Calculations with PBEsol in VASP 6.6.1 serve to find the pressure at which the lattice parameter a of NaAlSi (P4/nmm) equals 4.055 Å within 0.006 Å. Calculations are available only at 0, 2, 4 and 6 GPa.

The first run, at 0 GPa, gives 4.104 Å.
The result is too high, and because pressure usually shortens the lattice parameters, the search moves to 4 GPa, where the value is 4.014 Å.
By a linear estimate from the last two runs, the target lies at about 2.2 GPa. The nearest setting, 2 GPa, yields 4.056 Å.
With this value inside the tolerance, no further runs are needed.